The aim is to find the pressure at which V2Cu3Ir3 (P-4m2) has a density of 14.2 g/cm³, to within 0.1 g/cm³. Calculations were performed with PET-OMat-S using UPET. Results exist for the settings 0, 5, 10, 15 and 20 GPa only. Intermediate settings were not computed.

A first calculation at 15 GPa gives 14.5 g/cm³. As pressure raises the density, and the value obtained so far was too high, the search continued with 5 GPa. The result was 13.9 g/cm³.

On a straight line through the last two results, the target lies at approximately 10.0 GPa. At 10 GPa, the closest available setting, the value is 14.2 g/cm³. The result is close enough to 14.2 g/cm³, so no further runs are needed. The search took three runs.